At which biaxial strain in the (001) plane does the volume per atom of RbH (rock salt) come to 25.16 Å³, give or take 0.06 Å³? We answer this with PBEsol runs in VASP 6.6.1. The available settings are limited to -3, -2, -1 and 0 %, and the answer must be sought among these.

We started at 0 % and got 26.02 Å³.

With the value too high and knowing that stretching a crystal usually gives it more volume, we step over to -1 %. That run gives 25.59 Å³.

From a straight line through the two latest results, the target should be near -2.0 %. At -2 %, the closest option, the result is 25.16 Å³.

That matches 25.16 Å³ within the tolerance. Search finished.